We look among 11 crystals that contain yttrium for one with an elastic constant C13 of 115 GPa, within 2 GPa. Each candidate is calculated separately with PET-OMat-S in UPET 0.3.1. Earlier calculations give the mean nearest-neighbour distance of each candidate, as listed in the table below.

```
candidate,structure,mean nearest-neighbour distance (Å)
RbYV2O6,P4/mmm,2.088
Y2AlCo2As,P4mm,2.591
YInN2,R-3m,2.402
YAlGa2N4,P-42m,1.991
Y2Pd2BiSb,R3m,2.856
Y3Sc3GaN7,R3m,2.306
Y4MgScOs2,R-3m,3.047
Y2O3,P-4m2,2.274
YGaPt,P-62m,2.791
Y2Sc3N5,I4/mmm,2.256
YNi2P2C,I4/mmm,2.036
```

For crystals that contain yttrium, earlier results suggest a simple rule: a larger mean nearest-neighbour distance usually means a lower elastic constant C13. We let this rule steer the search.

Starting with YGaPt, we find an elastic constant C13 of 94 GPa. As the value falls short of the target, the next candidate is chosen with a smaller mean nearest-neighbour distance. This is YInN2 (2.402 Å), which yields 82 GPa. Here the trend breaks down: YInN2 ends up further from the target. We keep in mind that the mean nearest-neighbour distance is only a rough guide and continue. With the value too low, the next choice is YAlGa2N4, which has a smaller mean nearest-neighbour distance of 1.991 Å and gives 116 GPa. The search ends here, since this is the crystal we wanted.